Which of 13 crystals of three elements comes to an effective electron mass of 0.624 mₑ, within 0.020 mₑ, was determined through successive PBEsol calculations in VASP, one candidate per run.

The candidates and their band gap, as known from earlier calculations, are set out below.

```
candidate  structure  band gap (eV)
ScInO3           R32           2.84
Mg6Te5Se       P-3m1           0.43
K4TeO5           P-1           1.88
Na2LiF3         Immm           6.63
Zr3SnO8         Amm2           3.00
MgGa2Te4         I-4           1.30
Mg5Cd3S8        P222           2.30
B4AsP3           R3m           0.93
LuYO3            R32           4.20
AlBiO3        I4/mcm           1.51
Ba2GeTe3       P-3m1           0.55
ScGa2N3           Cm           2.17
Mg2SiO4        I-42d           4.59
```

For crystals of three elements, earlier calculations indicate that the effective electron mass is mostly larger where the band gap is larger. The search made use of this.

A calculation for MgGa2Te4, the first candidate, yields 0.336 mₑ. As the value is below the target, Mg2SiO4 is chosen next for its larger band gap of 4.59 eV, and it gives 0.398 mₑ. This is too low, so a crystal with a larger band gap is taken next: Na2LiF3, with a band gap of 6.63 eV. It gives 0.618 mₑ. Its result meets the target of 0.624 mₑ within the tolerance, which identifies it as the crystal sought.